## InP (wurtzite): finding the biaxial strain in the (0001) plane that gives the wanted mean nearest-neighbour distance

We want the mean nearest-neighbour distance of InP (wurtzite) to be 2.551 Å, give or take 0.001 Å. The setting we change is the biaxial strain in the (0001) plane. Each run is a Vashishta calculation in LAMMPS. Pick from -2, -1, 0, +1 and +2 %. Those are the only settings we can run.

We start at 0 %. The result is 2.553 Å.
The last value was too high. Since stretching a crystal usually moves its atoms apart, the right move is toward -1 %. The result there is 2.550 Å.
The run at -1 % gives 2.550 Å, which meets the target. The search took two runs.